# Finding the strain along [111] under uniaxial stress at which CdS (zinc blende) reaches a target volume per atom

To find the strain along [111] under uniaxial stress at which the volume per atom of CdS (zinc blende) is 26.32 Å³, within 0.01 Å³, I ran a series of calculations with PET-OMat-S in UPET 0.3.1. The settings open to us are -0.75, 0, +0.75 and +1.5 %, and no other values can be run.

My starting point was 0 %, and the result there was 26.15 Å³. The value so far was too low, and since stretching a crystal usually gives it more volume, the next setting had to lie on the side that corrects this. I chose +1.5 %, which gave 26.32 Å³. Since this lies within the tolerance, the search was complete after two runs.